## The biaxial strain in the (001) plane at which Si5GeN8 (Pm) reaches a target band gap

The question here is which biaxial strain in the (001) plane sets the band gap of Si5GeN8 (Pm) to 3.631 eV, within 0.030 eV, and we answer it with GFN1-xTB calculations in tblite. The available settings are 0, +1, +2 and +3 %, and no others.

Our first run uses 0 % and returns 3.914 eV. A first result above the target at the outermost setting leaves only one direction open. The search therefore turns to +2 % and finds 3.689 eV. The result approaches the target but does not reach it. A run further on, at +3 %, gives 3.538 eV. Since +2 % and +3 % are adjacent settings whose results lie on either side of 3.631 eV, and neither lies within the tolerance, the search stops here. It reports +2 % as the closest, with 3.689 eV, and estimates from a straight line that the target corresponds to about +2.4 %.